The c-axis Drude plasma energy of crystals that contain molybdenum: a search for a given value

To identify which of 11 crystals that contain molybdenum reaches a c-axis Drude plasma energy of 3.471 eV within 0.200 eV, the c-axis Drude plasma energy is calculated candidate by candidate with r2SCAN as implemented in the unnamed code.

Earlier calculations provide the volume per atom for each candidate, as summarized below.

| candidate | volume per atom (Å³) |
|---|---|
| Nb2MoN3 (P-6m2) | 10.6 |
| Zr3Mo2 (R-3m) | 19.7 |
| TaNbMoP3 (P3m1) | 15.4 |
| AlMoN2 (P3m1) | 11.1 |
| TaMoCN (R3m) | 10.8 |
| TiAlWMo (P4mm) | 15.7 |
| Nb2Mo3 (I4/mmm) | 16.5 |
| WMoN (I4_1md) | 12.0 |
| Nb2RuMo (P4/mmm) | 16.2 |
| Nb2Mo3 (R-3m) | 16.5 |
| AlCo2Mo (P4/mmm) | 11.9 |

Earlier results for crystals that contain molybdenum show that those with a larger volume per atom mostly have a higher c-axis Drude plasma energy. This trend was used to guide the choice of candidates.

Calculation of WMoN as the first candidate yields 4.728 eV. This result is too high, so a crystal with a smaller volume per atom is taken next: TaMoCN, with a volume per atom of 10.8 Å³. It gives 2.472 eV. The last two results, joined by a straight line, indicate a volume per atom of approximately 11.3 Å³. The candidate closest to this, AlMoN2 (11.1 Å³), gives 3.607 eV. This crystal is therefore the one that was sought, and the search was concluded after three runs.